# Pressure as a control on the density of H4SeC7 (Pbca)

We ask at which pressure the density of H4SeC7 (Pbca) reaches 2.211 g/cm³, within 0.020 g/cm³, and answer this with r2SCAN+rVV10 calculations in the unnamed code. Calculations are available only at the following settings: 0, 1, 2 and 4 GPa.

The first run, at 0 GPa, gives 2.054 g/cm³. The current value is too low, and the physics offers a clear guide here: pressure raises the density. Following this, the search turns to 2 GPa, where the value is 2.305 g/cm³.

Fitting a straight line to the last two results gives an estimate of about 1.3 GPa. The nearest available choice is 1 GPa, where the calculation returns 2.200 g/cm³. With the result now inside the tolerance, the search ends. It required three runs in all.